### Solution sheet: shear modulus of crystals of space group Cc

Task: among 8 crystals of space group Cc, find one with a shear modulus of 18 GPa, within 1 GPa. Each candidate is calculated in turn with Stillinger-Weber in LAMMPS.

The mean nearest-neighbour distance of every candidate is known from earlier calculations. Here they are.

```
candidate   mean nearest-neighbour distance (Å)
Cd3TeSeS                                   2.60
ZnCd3HgSe5                                 2.54
Hg2SeS                                     2.56
ZnCdHgTe3                                  2.70
Zn4Te3S                                    2.50
Zn3CdHgTe5                                 2.68
Hg3SeS2                                    2.55
ZnHg2Te3                                   2.70
```

Earlier results for crystals of space group Cc help here. In these, the shear modulus is mostly lower when the mean nearest-neighbour distance is larger.

We begin with Cd3TeSeS and get 29 GPa. Above the target. The next candidate, ZnHg2Te3, has a larger mean nearest-neighbour distance of 2.70 Å. It gives 16 GPa. A straight line through the last two results puts the target at a mean nearest-neighbour distance of about 2.68 Å. Of those left, Zn3CdHgTe5 comes nearest, with 2.68 Å. It gives 19 GPa. So this is the crystal we wanted. It meets 18 GPa.